### Locating the biaxial strain in the (001) plane at which Ti4H5 (P-42m) reaches a target volume per atom

Target: a volume per atom of 9.10 Å³ for Ti4H5 (P-42m), within 0.02 Å³. Variable: biaxial strain in the (001) plane. Method: PBE in VASP. The available settings are limited to -3, -1.5, 0, +1.5 and +3 %.

Run 1 at −3 % yields 8.85 Å³. The value is too low. Since stretching a crystal usually gives it more volume, the next setting is −1.5 %, which gives 8.98 Å³. A straight line through the last two runs reaches the target at about −0.1 %. The nearest available setting, 0 %, gives 9.09 Å³. The target is 9.10 Å³, and this result is within tolerance. The search ends after three runs.